The aim is to find the biaxial strain in the (001) plane at which InSe (C2/m) has a minimum optical phonon frequency of 44 cm⁻¹, within 1 cm⁻¹. The runs were made with PBE+D3(BJ) in VASP. The choice is limited to 0, +1.2, +2.4 and +3.6 %, since these are the only settings at which runs can be made.

At 0 %, the first run yields 52 cm⁻¹. The first run used a setting at one end of the available range, and its result was too high. Only settings on one side of it remain, so the next run uses +1.2 %, which gives 47 cm⁻¹. Drawing a straight line through the two latest points puts the target at roughly +1.9 %. At +2.4 %, the nearest available setting, the result is 44 cm⁻¹. Since this falls within the tolerance, the search is complete after three runs.